Screening films that contain yttrium for a target ionisation energy

Target: an ionisation energy of 7.53 eV, within 0.20 eV, among 12 films that contain yttrium. Candidates are calculated sequentially with PBEsol in GPAW.

The candidates and their mean nearest-neighbour distance, as found in earlier calculations, are as follows.

```
candidate,crystal structure,film,mean nearest-neighbour distance (Å)
YTaO4(010),P2/c,16.3 Å,1.964
YVPb2O6(010),Amm2,9.3 Å,1.970
YAuSn(110),half-Heusler,4.7 Å,2.773
YNbSN2(11-20),P-6m2,5.5 Å,2.101
Y4SeC2S(11-20),–,"7 Å, S at the surface",2.401
Y4InN5(010),Immm,9.7 Å,2.332
YScInN3(110),I4mm,7.0 Å,2.235
YTlBr4(010),Cmmm,20.9 Å,2.834
YIn2N3(010),Immm,9.6 Å,2.309
YOF(0001),R-3m,12.5 Å,2.283
Y2TeO6(10-11),R-3,4.9 Å,1.967
YVO4(110),I4_1/amd,10.1 Å,1.799
```

The choice of candidate is guided by earlier results for films that contain yttrium: in these, the mean nearest-neighbour distance and ionisation energy mostly move in opposite directions, so a larger mean nearest-neighbour distance points to a lower ionisation energy. For the first candidate, YAuSn(110), the result is 3.91 eV. As the value falls short of the target, a crystal with a smaller mean nearest-neighbour distance is chosen next. This is YNbSN2(11-20), at 2.101 Å, and the result is 5.41 eV. Since the value is too low, YVO4(110) is tried next because of its smaller mean nearest-neighbour distance of 1.799 Å. Its result is 7.57 eV. This is the crystal the search was looking for, so it ends here.